Among 10 crystals that contain selenium, a crystal with a maximum zone-centre phonon frequency without LO shift of 2152 cm⁻¹, within 20 cm⁻¹, is sought. Candidates are calculated one after the other with SevenNet-0 in SevenNet 0.13.0.

The following table lists the mean nearest-neighbour distance of the candidates, taken from earlier calculations.

```
candidate,structure,mean nearest-neighbour distance (Å)
ZrTaSe2,P-6m2,2.6547
CuSeCN,P6_3mc,1.5140
CoAg2GeSe4,Pmn2_1,2.4223
Ca2SbPSe6,Fm-3m,2.6904
Zr2SeN,P4/mmm,2.5175
Zn2Cd2SeS3,P3m1,2.4404
SrEuSe2,P4/mmm,3.1197
Bi2SeO6,Ccce,1.9795
Ta2SeC,P-6m2,2.3971
ZnCdTeSe,P3m1,2.5901
```

The selection is guided by a trend seen in earlier results for crystals that contain selenium: where the mean nearest-neighbour distance is larger, the maximum zone-centre phonon frequency without LO shift is mostly lower.

1. A first calculation was made for Ta2SeC, giving 361 cm⁻¹.
2. To bring the result up, a candidate with a smaller mean nearest-neighbour distance is needed. The next calculation is for CuSeCN, with a mean nearest-neighbour distance of 1.5140 Å, and gives 2146 cm⁻¹.

The target of 2152 cm⁻¹ is met by this crystal, so the search is ended here.